**Search among crystals that contain zirconium for a specified band gap**

The aim is to identify, among 12 crystals that contain zirconium, one whose band gap equals 0.53 eV within 0.03 eV. Each candidate is calculated separately in PySCF using LDA. Relaxation of the crystal structures had been carried out beforehand with r2SCAN+D3(BJ).

The following table lists the candidates together with their mean atomic mass, which is already known.

| candidate | structure | mean atomic mass (u) |
|---|---|---|
| Zr2TeSe2S | P3m1 | 83 |
| ZrTiS6 | Pm | 41 |
| ZrPtSe2S2 | Pm | 85 |
| ZrSe2 | P6_3/mmc | 83 |
| ZrSe2 | P4_2/nmc | 83 |
| Zr3Se4S2 | P-3m1 | 73 |
| ZrHf2Te2Se4 | P3m1 | 113 |
| ZrHfSn2S8 | Pm | 64 |
| ZrSeS2 | Pm | 59 |
| ZrSnSe2S2 | Pm | 72 |
| ZrS2 | CdI2 type | 52 |
| ZrSeS | P3m1 | 67 |

Previous results for crystals that contain zirconium suggest that the band gap is mostly smaller when the mean atomic mass is higher, and the candidates are chosen accordingly. The initial calculation, for ZrSnSe2S2, returns 0.00 eV. Too low. The search turns to ZrTiS6, whose mean atomic mass of 41 u is lower, and finds 0.50 eV. The deviation from the target is within the tolerance, which identifies this crystal as the one sought.